**Searching crystals of space group C2/m for a crystal with a given density**

Our aim is a crystal with a density of 6.595 g/cm³, within 0.100 g/cm³, among 12 crystals of space group C2/m. We calculate candidates one after the other with PET-OMat-S+D3(BJ) in UPET. For every candidate, the mean atomic mass is known in advance. The table lists it.

```
candidate	mean atomic mass (u)
P2TeSeS	60.1
ZnCdCl4	53.3
PtSnSe2S2	89.3
Y2ScGaN4	43.6
Rb4PdPtC4	69.1
ZrSnO4	45.7
CaCdI4	110.0
K2MgFeF6	27.2
HfSn2S6	67.6
VSn4S10	56.4
TiO2	26.6
InTe	121.2
```

The choice follows a trend from earlier results for crystals of space group C2/m: where the mean atomic mass is higher, the density is mostly higher.

Our first calculation, for P2TeSeS, yields a density of 4.484 g/cm³. The result is too low, so we move to a crystal with a higher mean atomic mass: InTe, with 121.2 u. It gives 6.605 g/cm³. This is the crystal in question, and the search ends after two runs.